Our task is to find the biaxial strain in the (001) plane at which Si3N4 (Fd-3m) has a volume per atom of 8.60 Å³, within 0.02 Å³. Calculations with PET-OMat-S, run in UPET 0.3.1, will answer it. Only the settings -1.6, -0.8, 0, +0.8 and +1.6 % are open to calculation, and no values in between can be tried.

The first run, at 0 %, gives 8.43 Å³. So far the value is too low. Physics gives a clear hint here: stretching a crystal usually gives it more volume. Following that hint, we move to +0.8 % and obtain 8.52 Å³. A straight line through the last two runs reaches the target at about +1.51 %. The nearest setting available is +1.6 %, which gives 8.61 Å³. The search is finished, since this value is close enough to 8.60 Å³. It took three runs.

The following table summarizes each run described so far, keeping the order in which they were made.

| strain (%) | volume per atom (Å³) |
|---|---|
| 0 | 8.43 |
| 0.8 | 8.52 |
| 1.6 | 8.61 |